## Finding the biaxial strain in the (0001) plane that gives Si5Sn (P3m1) the density I want

The aim is to locate the biaxial strain in the (0001) plane for which the density of Si5Sn (P3m1) comes to 3.341 g/cm³ within 0.010 g/cm³, using PBEsol in GPAW 26.7.0. Only -2.4, -1.2, 0, +1.2 and +2.4 % are available as settings for the runs.

Starting at 0 %, the calculation yields 3.228 g/cm³. Because stretching a crystal usually lowers its density, a result that is too low points toward -2.4 %. Running that setting gives 3.342 g/cm³. The result is within the tolerance, which ends the search after two runs. An interpolation between the calculated points places exactly 3.341 g/cm³ at about -2.38 %.